This search looked for a minimum direct gap of 3.439 eV, within 0.100 eV, among 9 crystals of four elements. The minimum direct gap was computed candidate by candidate with mBJ in VASP. The geometries came from an earlier relaxation with HSE06. For all candidates, the mean atomic mass was known beforehand:

| candidate | mean atomic mass (u) |
|---|---|
| Al4InSb4P (I-4) | 74.1 |
| Li8SiSnO8 (Amm2) | 18.4 |
| LaY2Al3O9 (Cm) | 36.1 |
| Mg2TiGeO6 (C2/m) | 26.5 |
| Cd2Sn2AsP3 (C2) | 78.8 |
| GaCd2AuS4 (I-42m) | 77.5 |
| Cd2Si2AsP3 (C2) | 56.1 |
| CdCu2SiTe4 (I-42m) | 97.2 |
| CaTaNO2 (P4mm) | 53.4 |

The choice of candidates followed a trend seen in earlier results for crystals of four elements: where the mean atomic mass was higher, the minimum direct gap was mostly smaller.

The first calculation, for Cd2Sn2AsP3, returned 0.994 eV.

Since the value fell short of the target, Mg2TiGeO6 was chosen for its lower mean atomic mass of 26.5 u. Its result was 3.453 eV.

This was the crystal sought, and the search for 3.439 eV ended after two runs.